For SnSeS (P3m1), the biaxial strain in the (0001) plane is changed until the mean nearest-neighbour distance comes to 2.639 Å, within 0.002 Å. Method: r2SCAN+D3(BJ). Program: VASP. Runs are available only at 0, +1, +2 and +3 %.

At 0 %, the first run gives 2.628 Å. The value so far is too low. Since stretching a crystal usually moves its atoms apart, the next setting is +1 %. It gives 2.638 Å. This meets the target of 2.639 Å. No further runs.